## Searching crystals that contain niobium for a target formation energy

Among 14 crystals that contain niobium, we seek one with a formation energy of −2.8765 eV/atom, allowing a deviation of 0.1000 eV/atom. Each candidate is calculated separately with r2SCAN, using VASP.

Earlier calculations supply the mean nearest-neighbour distance of the candidates, and the table below gathers these values.

| candidate | mean nearest-neighbour distance (Å) |
|---|---|
| K2TaNbO6 (R3m) | 2.097 |
| Nb2AlCu (Pmmm) | 2.743 |
| CaNbVO6 (P-1) | 1.841 |
| TaNb (Cmmm) | 2.863 |
| Ba2NbBiO6 (I4/m) | 2.188 |
| Sc2TaNbO8 (I-4) | 1.937 |
| NbVIr2O8 (Cmm2) | 1.928 |
| Ti2NbCo8Cu (Pmm2) | 2.419 |
| Ti2Ta2NbVC6 (Amm2) | 2.143 |
| Hf2NbAlN4 (I-4m2) | 2.104 |
| NbRu6Mo (P4/mmm) | 2.700 |
| TiNbAl2Co2Pt2 (Pmmm) | 2.626 |
| NaCaNbBiO6 (F-43m) | 2.177 |
| TiNb2N3 (P4/mmm) | 2.166 |

In earlier results for crystals that contain niobium, a higher formation energy mostly appears together with a larger mean nearest-neighbour distance, and the search used this relation to decide which candidates to calculate.

A first calculation, for NbRu6Mo, returns −0.0790 eV/atom. That result is too high, so the next candidate is a crystal with a smaller mean nearest-neighbour distance: Sc2TaNbO8, whose mean nearest-neighbour distance is 1.937 Å. It gives −3.4154 eV/atom. The last two results, joined by a straight line, point to a mean nearest-neighbour distance of about 2.060 Å. Since K2TaNbO6 comes nearest among those left, with 2.097 Å, it is calculated next and gives −2.8877 eV/atom. This crystal is the one that was looked for, and the search stopped here.